This search looks for a crystal with a formation energy of -0.7471 eV/atom, within 0.0200 eV/atom, among 9 crystals of space group Immm. The formation energy is calculated with r2SCAN in the unnamed code, one candidate at a time. The following table lists the mean atomic mass of the candidates, which is already known.

| candidate | mean atomic mass (u) |
|---|---|
| Ti3VS8 | 37.6 |
| Li9Sb2As | 31.7 |
| TiPd2 | 86.9 |
| NbPd2 | 101.9 |
| Li9BiSb2 | 42.9 |
| TiV3S8 | 38.1 |
| Li9SbAs2 | 27.8 |
| TaPd2 | 131.3 |
| Pd2Mo | 102.9 |

In earlier results for crystals of space group Immm, the mean atomic mass and the formation energy mostly rise together. Candidates with a higher mean atomic mass are therefore expected to have a higher formation energy. This guides the choice. The search starts with Pd2Mo. The result is -0.0866 eV/atom. The value is too high. Li9SbAs2 is calculated next, because its mean atomic mass of 27.8 u is lower. The result is -0.7651 eV/atom. Li9SbAs2 gives -0.7651 eV/atom. This meets the target of -0.7471 eV/atom. The search took two runs.